The aim was to find the pressure at which TiB2 (P6/mmm) attained a basal-plane product of resistivity and mean free path of 20.894 ×10⁻¹⁶ Ω m² within 0.010 ×10⁻¹⁶ Ω m². Calculations were performed with PBE in VASP. Only the settings 0, 1.5, 3 and 4.5 GPa were available for the calculations.

The starting point was 0 GPa, with a result of 21.177 ×10⁻¹⁶ Ω m². With the first result too high at an end of the available range, all remaining candidates lay on a single side. 1.5 GPa was tried next and gave 21.063 ×10⁻¹⁶ Ω m². Since the last change was in the correct direction but too small, we continued to 3 GPa and obtained 20.968 ×10⁻¹⁶ Ω m². Drawing a straight line through the last two points gave an estimate of about 4.2 GPa. The nearest available setting was 4.5 GPa, which gave 20.893 ×10⁻¹⁶ Ω m². This met the target of 20.894 ×10⁻¹⁶ Ω m² within the tolerance, completing the search after four runs.